**Finding the biaxial strain in the (001) plane that gives Fe7Co (Im-3m) the wanted mean nearest-neighbour distance**

At which biaxial strain in the (001) plane does the mean nearest-neighbour distance of Fe7Co (Im-3m) come to 2.467 Å, within 0.001 Å? We answer this with calculations using EAM in LAMMPS. The settings available for the runs were -2, -1, 0, +1 and +2 %, and no others.

At 0 %, the first calculation gives 2.473 Å. The value so far is too high. Since stretching a crystal usually moves its atoms apart, the next setting should lie on the side that corrects this, so we try -2 %, which gives 2.462 Å. Going by a straight line through the last two runs, the target lies at about -1.1 %. So the next run is at -1 %, the nearest possible setting, which gives 2.467 Å. With this result inside the tolerance, we can stop the search.